Calculations with rigid-ion Morse in LAMMPS are used to determine the strain along [100] under uniaxial stress at which the uniaxial stress of MgZn3O4 (Amm2) equals 1.23 GPa, within 0.20 GPa. The settings at which a calculation may be performed are restricted to -2, -1, +1 and +2 %.

The search is begun at +2 %, where 1.75 GPa is found. The next setting is fixed by the observation that more stretching needs more tensile stress. As the present value is too high, the run is made at −1 %. It gives −0.98 GPa. A straight line through the last two runs reaches the target at about +1.4 %. The nearest available setting is +1 %, which gives 0.92 GPa. Between +1 % and +2 %, which are neighbours among the available settings, the result passes through 1.23 GPa. Neither value is within the tolerance, however. The setting +1 % comes closest, giving 0.92 GPa. If a straight line is drawn between the two results, the target is met at about +1.4 %.